### Tuning the in-plane stress of InAlSb2 (Cm) by biaxial strain in the (100) plane

Question: at which biaxial strain in the (100) plane does the in-plane stress of InAlSb2 (Cm) reach 0.4 GPa, within 0.1 GPa? Calculations with PBE in VASP answer it. The set of possible settings is fixed. It consists of -1, -0.5, +0.5 and +1 %.

The search begins at +1 %, with a result of 0.8 GPa. Because more stretching needs more tensile stress and the current value is too high, the next setting to try is -0.5 %. This yields -0.4 GPa.

By a linear estimate the target lies near +0.50 %. The nearest setting available is +0.5 %. Result: 0.4 GPa. The result is close enough to the target 0.4 GPa. No further run is needed.